Aim: find the biaxial strain in the (111) plane at which SiC (zinc blende) has a volume per atom of 10.531 Å³ (tolerance 0.030 Å³). Method: PBEsol, run in VASP. Only 0, +1, +2 and +3 % can be run, and nothing else is available.

The first calculation, at +3 %, comes out at 10.918 Å³. +1 % next, because the value is too high and stretching a crystal usually gives it more volume. Result: 10.540 Å³. This is close enough to 10.531 Å³, so the search ends here, after two runs.